To find the biaxial strain in the (100) plane at which the density of TaNbMo4P6 (Cm) comes to 8.095 g/cm³ (within 0.020 g/cm³), I did a series of r2SCAN calculations with the unnamed code. Only -4.5, -3, -1.5 and 0 % are available as settings for these runs.

I started at −1.5 %, which gave 7.968 g/cm³. With the current value too low, and given that stretching a crystal usually lowers its density, the sensible next step was −4.5 %. It produced 8.206 g/cm³. Going by a straight line through the last two points, about −3.1 % should hit the target. The nearest setting, −3 %, gave 8.093 g/cm³. With that, the target of 8.095 g/cm³ is met within the tolerance, and the search is done.